We want the biaxial strain in its plane at which the film height of Bi2Te2S (single layer) reaches 6.933 Å, within 0.020 Å, and we find it with PBE calculations in Quantum ESPRESSO 7.5. We can only run calculations at 0, +1, +2 and +4 %, so those are the settings we have to work with.

Running first at 0 %, we get 7.094 Å. Starting at an end of the range, we get a value that is too high. That leaves one direction to search in. +1 % comes next and gives 7.016 Å. A straight line through our last two results says about +2.1 %. We pick +2 %, the setting nearest to it, and get 6.942 Å. Close enough: the result sits within the tolerance, so the search ends here.

Let's put every run in one table, in the order we made them.

```
strain (%)	height (Å)
0	7.094
1	7.016
2	6.942
```